**A search over crystals of two elements for a set band gap**

This example searches among 15 crystals of two elements. The goal is a band gap of 7.103 eV, within 0.300 eV. Each run calculates one candidate with G0W0@r2SCAN in VASP. The atomic positions and cells had already been relaxed with r2SCAN.

The table lists the known mean atomic mass of each candidate.

\begin{tabular}{lrr}
\hline
candidate & structure & mean atomic mass (u) \\
\hline
HfO2 & P2\_1/c & 70.2 \\
LaN & rock salt & 76.5 \\
CdSe & wurtzite & 95.7 \\
HfO2 & Pca2\_1 & 70.2 \\
CaO & rock salt & 28.0 \\
KN3 & R-3m & 20.3 \\
BaSi2 & Pnma & 64.5 \\
TiO2 & Fd-3m & 26.6 \\
CdSe & zinc blende & 95.7 \\
ZnSe & wurtzite & 72.2 \\
SrO & NiAs type & 51.8 \\
AlAs & wurtzite & 51.0 \\
MgO & rock salt & 20.2 \\
SnO2 & Fd-3m & 50.2 \\
Ag2Te & Cmcm & 114.4 \\
\hline
\end{tabular}

To choose, we look at earlier results for crystals of two elements. There, a smaller band gap mostly goes with a higher mean atomic mass.

We start with HfO2 (P2_1/c). The result is 5.829 eV.

The value falls short of the target. Next is SrO, with a lower mean atomic mass, namely 51.8 u. The calculation gives 4.607 eV.

For SrO the value moved the wrong way. The rule of thumb fails here. The mean atomic mass alone does not decide the result. We continue. We are too low. A crystal with a lower mean atomic mass should help. KN3 has 20.3 u and gives 7.249 eV.

This crystal is the one we were looking for.